Goal: pick, from 10 films with (010) faces, a crystal with an ionisation energy of 4.8 eV within 0.1 eV. The ionisation energy comes from r2SCAN runs in the unnamed plane-wave code, one candidate at a time.

The following table gives the mean nearest-neighbour distance of the candidates, taken from earlier calculations.

```
candidate           crystal structure    film  mean nearest-neighbour distance (Å)
TiGeO4(010)                      Cmmm  12.9 Å                               1.8585
ZnCd2Hg3Te3S3(010)                 Cm  19.5 Å                               2.5267
ZrGeO4(010)                      Cmmm  16.7 Å                               1.9287
ZnGaAgSe3(010)                     Cm   6.0 Å                               2.4093
MgSc2GeO6(010)                 P2_1/c  10.6 Å                               1.9173
Ga3In3Sb2As4(010)                  Cm   6.4 Å                               2.5358
NbVO5(010)                         Cm   9.2 Å                               1.7345
Mg6Se5S(010)                     C2/m   5.7 Å                               2.6242
Al2Ga2AsP3(010)                    Cm   7.9 Å                               2.3427
AlGaIn2P4(010)                     Cm   8.1 Å                               2.3895
```

Earlier results for films with (010) faces show that a larger mean nearest-neighbour distance mostly goes with a lower ionisation energy. This guides the choice of the next candidate.

The search begins with TiGeO4(010). Its ionisation energy comes out at 8.1 eV. That is too high, so the next candidate has a larger mean nearest-neighbour distance: Mg6Se5S(010), at 2.6242 Å. It gives 4.8 eV. That value meets the target, which identifies this crystal and ends the search.